The task is to find, among 8 crystals that contain silver, one with an elastic constant C12 of 24.55 GPa within 2.00 GPa. Candidates are calculated one after another using PBEsol+D3 in SIESTA.

Earlier calculations have already provided the volume per atom for all the candidates, which are listed here.

| candidate | volume per atom (Å³) |
|---|---|
| Ag2SiF6 (Fm-3m) | 12.000 |
| AlAgO2 (I-42d) | 12.414 |
| NaAgF2 (R-3m) | 13.253 |
| NaAgBr2 (R-3m) | 23.779 |
| AlAgO2 (R-3m) | 10.877 |
| AgBiPCl (R3m) | 22.417 |
| AlAgS2 (I-42d) | 20.398 |
| Ag2O (Pn-3m) | 17.488 |

In earlier results for crystals that contain silver, crystals with a larger volume per atom have usually had a lower elastic constant C12. The search makes use of this trend.

First, Ag2O is calculated, giving an elastic constant C12 of 92.14 GPa. Too high. A larger volume per atom should help, so NaAgBr2 is next, with a volume per atom of 23.779 Å³. It gives 25.78 GPa. That is within the tolerance, so the search ends here after two runs.